Search over 14 crystals of four elements. Target minimum direct gap: 1.201 eV within 0.100 eV. Each candidate is a separate PBE+D3(BJ) calculation in SIESTA 5.4.2.

Earlier calculations give the formation energy for every candidate. These values are listed here.

```
candidate,formation energy (eV/atom)
BaAuTeF (P4/nmm),-1.984
AlGa3In2N6 (P3m1),-0.554
LiAlSi2N4 (I-4),-1.412
BaLiTeF (P4/nmm),-2.492
CaCdSi2O6 (C2/c),-2.664
KSr2AsI2 (P-6m2),-1.701
Mg2SiH2O5 (Imm2),-2.243
InBSbP (R3m),0.118
Ba2NaLiAs2 (P-62m),-1.037
Bi3AsTe3Se3 (R3m),-0.271
Na2Bi2SO3 (Imm2),-1.197
InBi3Te3Se3 (R3m),-0.338
Ga4TeSeS2 (P3m1),-0.560
Si2GeSn3N8 (Pm),-0.285
```

Known trend for crystals of four elements: as formation energy rises, minimum direct gap mostly falls. The choice of candidates follows this.

The search starts with InBi3Te3Se3, which gives 0.534 eV.

That is too low. Next comes a crystal with a lower formation energy: AlGa3In2N6, at -0.554 eV/atom. It gives 0.463 eV.

The result for AlGa3In2N6 moved away from the target, against the rule of thumb. The formation energy is not all that counts. The search goes on. Since the result is too low, I moved to Ba2NaLiAs2, whose formation energy is lower at -1.037 eV/atom. The result is 0.754 eV.

The two latest results on a straight line point to a formation energy near -1.779 eV/atom. Of the remaining crystals, KSr2AsI2 is closest, with -1.701 eV/atom. It gives 1.208 eV.

This is the crystal that was looked for. The search ends here.